The question addressed here is at which strain along [0001] under uniaxial stress the volume per atom of AlIn2P3 (P3m1) reaches 24.36 Å³, within 0.02 Å³. It is answered by PBE calculations in VASP. Runs can be performed at -1.6, -0.8, 0, +0.8 and +1.6 % and at no other settings.

Starting at 0 %, the calculation returns 24.46 Å³. The current value is too high. It is known that stretching a crystal usually gives it more volume. The search therefore moves to -1.6 %, which yields 24.24 Å³. The straight line through the two most recent results meets the target at roughly -0.73 %. At -0.8 %, the nearest setting that can be used, the calculation gives 24.35 Å³. This run satisfies the target of 24.36 Å³: -0.8 % gives 24.35 Å³. The search required three runs.